### Locating a required longitudinal speed of sound among crystals of four elements

Among 11 crystals of four elements, one is sought whose longitudinal speed of sound lies within 0.10 km/s of 5.49 km/s. Each candidate is calculated in turn with MACE-MPA-0 in MACE 0.3.16.

The volume per atom of each candidate is known from earlier calculations and is listed below.

```
candidate    structure  volume per atom (Å³)
Mg2InCuSe4          P1                  26.2
Al3In2As4P          Cm                  25.0
Fe2Co6NiSi3     I4/mmm                  11.0
CuAgIBr            R3m                  29.6
YAl4Ga3N8           Cm                  11.9
Fe2Co3Ni6Ru         Cm                  11.4
Sc2GaInS6        P-6m2                  22.3
ZrSiN2O             Cm                  14.8
Mg4Te2SeS         P3m1                  29.7
Hf2WMoSi8         C222                  14.8
TiCrSiN            R3m                  11.4
```

The choice is guided by earlier results for crystals of four elements: in most of them, a larger volume per atom is accompanied by a lower longitudinal speed of sound.

1. The calculation of Mg4Te2SeS, as first candidate, yields 4.43 km/s.
2. Below target. Next: Sc2GaInS6, smaller volume per atom (22.3 Å³). Result: 5.49 km/s.

This is the crystal that was sought, and the search ends.